Among 10 crystals that contain phosphorus, I search for a band gap of 1.268 eV within 0.050 eV, using PBE in Quantum ESPRESSO for one candidate after another. The crystal structures had been relaxed with PBEsol before these calculations.

The mean atomic mass of each candidate is already known and is listed below.

| candidate | structure | mean atomic mass (u) |
|---|---|---|
| BP | wurtzite | 20.9 |
| AlBPN | I2_12_12_1 | 20.7 |
| GaSb3As3P | Pmm2 | 86.3 |
| NaCdP | P6_3mc | 55.5 |
| Al3In3P2N4 | Cm | 45.3 |
| Ca3PCl3 | Pm-3m | 36.8 |
| In3SbP2 | Imm2 | 88.0 |
| Al4In3As4P3 | R3m | 60.4 |
| VMnAsP | P3m1 | 52.9 |
| In4As3P | R3m | 89.4 |

Among crystals that contain phosphorus, those with a higher mean atomic mass have mostly shown a smaller band gap in earlier results. I relied on this when selecting candidates.

In3SbP2 comes first, and its band gap is 0.000 eV. That is too low, so I take a crystal with a lower mean atomic mass next: Ca3PCl3, with 36.8 u. It gives 1.753 eV. A linear estimate from the last two results points to a mean atomic mass near 51.0 u. The closest remaining candidate is VMnAsP, at 52.9 u, which gives 0.000 eV. A linear estimate gives a mean atomic mass of about 41.3 u. The nearest remaining candidate is Al3In3P2N4 with 45.3 u, and its result is 0.000 eV. The search ends here with no match. Judging by what I have computed and by the rule I followed, the mean atomic mass should lie between 36.8 u and 45.3 u. Among the candidates I have not yet tried, none lies there. Of all the crystals I did compute, Ca3PCl3 came closest, with 1.753 eV.